**Selection among crystals that contain lanthanum by formation energy**

The aim is to identify, among 16 crystals that contain lanthanum, a crystal whose formation energy is -2.44 eV/atom within 0.09 eV/atom. Candidates are calculated sequentially with MACE-MPA-0, using MACE 0.3.16. Values of volume per atom for the candidates, as obtained in earlier calculations, are collected below.

```
candidate,volume per atom (Å³)
LaGd3O6 (Pm),15.01
La2NbCoS6 (P4/mmm),20.43
LaIr3B2 (P6/mmm),14.10
LaTaSe4 (Cmc2_1),26.90
LaC2 (I4/mmm),17.16
LaMnSi (P4/nmm),20.99
LaAl2Ga5O12 (R3),10.43
LaNd (R-3m),36.23
LaSi2 (P4_132),22.27
La2Al2GaAs (Imm2),23.51
La3Hg (I4/mmm),31.33
LaNiPtSi2 (I4mm),17.68
LaCdPO (R-3m),20.39
La2AlBiO6 (P4/mmm),14.20
NaLaBi (I4/mmm),36.02
LaSb2 (Cmce),31.02
```

Within crystals that contain lanthanum, earlier results associate a larger volume per atom mostly with a higher formation energy, which guides the choice.

1. Starting with LaNd, the calculated formation energy is 0.00 eV/atom.
2. The result is too high. The next candidate therefore has a smaller volume per atom: LaC2, at 17.16 Å³, which gives -0.26 eV/atom.
3. Since the value exceeds the target, the search moves to a smaller volume per atom and takes LaIr3B2 (14.10 Å³). Its result is -0.65 eV/atom.
4. With the value too high, the next choice is LaAl2Ga5O12, whose volume per atom of 10.43 Å³ is smaller. The calculation gives -2.41 eV/atom.

The result agrees with the target of -2.44 eV/atom within the tolerance, and this crystal is therefore the one that was sought.